# Log: volume per atom of Ge2SnTe3 (Cm) as a function of biaxial strain in the (100) plane

Goal: a volume per atom of 29.84 Å³ for Ge2SnTe3 (Cm), within 0.08 Å³, by tuning the biaxial strain in the (100) plane. Calculations: PET-OMat-S in UPET. For this, I am restricted to runs at -3, -2, -1 and 0 %.

First setting tried: 0 %. Result: 30.35 Å³. The current value is too high, and stretching a crystal usually gives it more volume. That points me to -2 %, which came out at 29.29 Å³. The last two runs, joined by a straight line, point to about -1.0 %. The closest I can take is -1 %, which gives 29.82 Å³. Close enough to 29.84 Å³. Search done.